The question is which strain along [0001] under uniaxial stress gives Na2PClO8 (P3) a volume per atom of 26.099 Å³, to within 0.030 Å³, and it is answered by PBEsol calculations in Quantum ESPRESSO. Calculations are available only at -3, -1.5, 0, +1.5 and +3 %, so the answer has to be chosen from among these settings.

The search opens with a run at 0 %, which gives 25.828 Å³.
The result falls short of the target, and one run cannot tell us which way to go. A second run at +3 % gives 25.462 Å³.
Since the last step made things worse, we move to -3 % on the opposite side instead. The result is 26.091 Å³.
Since this lies within the tolerance of the target value, we stop here, having made three runs in total.